The task in this entry is to find, among 14 films that contain indium, one whose electron affinity is 4.569 eV within 0.050 eV. Each candidate is calculated separately with PBE in GPAW. For each candidate, the table gives its band gap from earlier calculations.

| candidate | crystal structure | film | band gap (eV) |
|---|---|---|---|
| Ga3InAs4(010) | Cm | 10.4 Å | 0.9 |
| AlIn4P5(100) | Imm2 | 8.3 Å | 1.4 |
| InTe(101) | I4/mcm | 5.5 Å | 0.4 |
| InAs(110) | zinc blende | 19.7 Å | 0.3 |
| In4SeS5(100) | C2 | 19.5 Å | 0.5 |
| In2SeS2(100) | C2 | 9.9 Å | 0.9 |
| GaInAsP(11-20) | R3m | 8.3 Å | 1.3 |
| In2SbAs(11-20) | P3m1 | 6.8 Å | 0.8 |
| In2AsP(11-20) | R3m | 4.3 Å | 1.7 |
| CuInS2(110) | I-42d | 5.9 Å | 0.9 |
| GaIn2As3(11-20) | P3m1 | 10.7 Å | 0.7 |
| InAuTe2(11-20) | R3m | 4.6 Å | 1.5 |
| InCuSe2(11-20) | R3m | 6.2 Å | 0.4 |
| In5AsP4(100) | Imm2 | 6.4 Å | 0.7 |

For films that contain indium, earlier results show that a smaller electron affinity mostly comes with a larger band gap. This guides my choice among the candidates.

Beginning with Ga3InAs4(010), I get 4.102 eV. That is too low, so I turn to a crystal with a smaller band gap: InTe(101), whose band gap is 0.4 eV. It gives 4.261 eV. Since the result lies below the target, I choose a candidate with a smaller band gap. It is InAs(110) (0.3 eV), and the result is 4.552 eV. The search is complete after three runs, since this is the crystal sought.